You want to know what biaxial strain in the (0001) plane brings the volume per atom of Zn7Te5Se2 (R3m) to 27.93 Å³, give or take 0.06 Å³. I find out with PBE in CP2K 2026.2. The available runs cover -2.4, -1.6, -0.8 and 0 %, with nothing in between.

The first run, at 0 %, gives 28.09 Å³.

So far the value comes out too high. I choose −0.8 % next because stretching a crystal usually gives it more volume, and it gives 27.80 Å³. Although 27.93 Å³ falls between the results for the neighbouring settings −0.8 % and 0 %, neither of them comes within the tolerance, so the search ends without a match. Of the two, −0.8 % comes closest with 27.80 Å³, and interpolating linearly between them puts the target near −0.44 %.